# Finding a crystal with a chosen band gap among crystals of space group I-4

Which of these 8 crystals of space group I-4 has a band gap of 1.52 eV, within 0.20 eV? We find out by running vdW-DF-cx in VASP on one candidate at a time. We take the crystal structures as relaxed beforehand with r2SCAN, and compute everything here on top of them.

The table gives the mean atomic mass of each candidate, which we know from the start:

```
candidate	mean atomic mass (u)
Be2SiGeP4	30
Be4HgTe5	87
Cd4HgTe5	129
AlPO4	20
GaPO4	27
BPO4	18
Zn4HgTe5	110
Be2SiGeAs4	52
```

Here the mean atomic mass helps us. For crystals of space group I-4, earlier results show that a higher mean atomic mass mostly means a smaller band gap, so we pick candidates accordingly. We try AlPO4 first and find 5.90 eV. That is too high, so we pick a crystal with a higher mean atomic mass: Zn4HgTe5, at 110 u, which gives 0.69 eV. Fitting a straight line to the last two results, we land at a mean atomic mass of roughly 96 u. Among those left, Be4HgTe5 is closest with 87 u, and it gives 1.82 eV. Here the search comes up empty. The rule and the data so far tell us to look for a mean atomic mass between 87 u and 110 u. We go through the remaining candidates, and none of them lies there. Of all the results, the value for Be4HgTe5, 1.82 eV, comes nearest.